Among 8 films with (110) faces, one is sought whose electron affinity lies within 0.07 eV of 2.32 eV. Candidates are calculated one after the other, using HSE06@PBE in GPAW 26.7.0. Structures were relaxed beforehand with LDA.

Earlier calculations provide these values of the band gap:

```
candidate	crystal structure	film	band gap (eV)
ZnTe(110)	zinc blende	10.6 Å	2.461
MgO(110)	zinc blende	6.4 Å	4.559
Ta2O5(110)	Cmmm	3.7 Å	4.740
AgInTe2(110)	I-42d	9.0 Å	1.804
GaPO4(110)	C222_1	14.5 Å	6.215
CdO(110)	–	14 Å, Cd at the surface	1.018
AgGaS2(110)	I-42d	5.9 Å	2.694
CaF2(110)	fluorite	9.4 Å	7.633
```

Within films with (110) faces, the electron affinity is mostly smaller where the band gap is larger. Earlier results show this trend. It guides which candidate comes next.

Starting with CaF2(110) gives 0.78 eV. The value falls short. Moving to a smaller band gap, the next candidate is MgO(110) (4.559 eV). It gives 2.36 eV. This crystal is the one sought. The search ends.